# BaCuO2 (Cmcm): the share of O replaced by N that gives a wanted lattice parameter b

Question: which share of O replaced by N gives BaCuO2 (Cmcm) a lattice parameter b of 16.5515 Å, to within 0.0060 Å? Runs with VASP 6.6.1 at the r2SCAN level settle it. Runs are available only at 0, 6.25, 12.5 and 25 %.

The first run, at 0 %, gives 16.5040 Å.

Since the first run was already at an end of the range and came out too low, all remaining settings lie on one side. 12.5 % is next and gives 16.5475 Å. That matches 16.5515 Å within tolerance, so the search stops here, after two runs.